Here 10 crystals that contain phosphorus are checked one at a time for a maximum zone-centre phonon frequency without LO shift of 627 cm⁻¹, to within 20 cm⁻¹, using PBE in VASP.

From earlier calculations, we already know the mean nearest-neighbour distance of every candidate. The table lists them.

| candidate | structure | mean nearest-neighbour distance (Å) |
|---|---|---|
| AgP2 | P2_1/c | 2.3091 |
| Hf2P2S | P-3m1 | 2.5978 |
| La2BeP2Te | P-6m2 | 2.5238 |
| B4PN3 | P-43m | 1.6696 |
| ScP | rock salt | 2.6577 |
| Al3PN2 | Imm2 | 1.9852 |
| RbScPBr | R3m | 2.8904 |
| GaTlAsP | Pmm2 | 2.5055 |
| HgSnPN | P3m1 | 2.2590 |
| NaPSeS | R3m | 2.6275 |

Earlier results for crystals that contain phosphorus show that those with a larger mean nearest-neighbour distance mostly have a lower maximum zone-centre phonon frequency without LO shift. We use this to choose the next candidate. First up is NaPSeS, with a maximum zone-centre phonon frequency without LO shift of 335 cm⁻¹. That is below the target. A crystal with a smaller mean nearest-neighbour distance should help, so HgSnPN (2.2590 Å) is next, giving 545 cm⁻¹. Drawing a straight line through the last two results, the target should lie near a mean nearest-neighbour distance of 2.1151 Å. The closest remaining candidate is Al3PN2 (1.9852 Å), which gave 636 cm⁻¹. So the answer is Al3PN2, with 636 cm⁻¹ against a target of 627 cm⁻¹.